# Adjusting the share of Cs replaced by Ba to set the lattice parameter b of Cs2Te3 (Cmc2_1)

To determine at which share of Cs replaced by Ba the lattice parameter b of Cs2Te3 (Cmc2_1) comes to 12.121 Å (within 0.050 Å), we performed a series of rev-vdW-DF2 calculations with CP2K 2026.2. Runs can be carried out only at 0, 8.33, 12.5 and 25 %, with no intermediate settings.

We began at 25 %, which yields 11.209 Å.
With the first run placed at one end of the range of settings and its result too low, all remaining candidates lie on a single side. Among them, 8.33 % comes next, and it gives 11.731 Å.
Moving in the same direction to 0 %, since the last step had not gone far enough, we find 12.135 Å.
This agrees with the target of 12.121 Å within the tolerance, and the search therefore ends here.
An exact value of 12.121 Å would correspond, by interpolation, to about 0.29 %.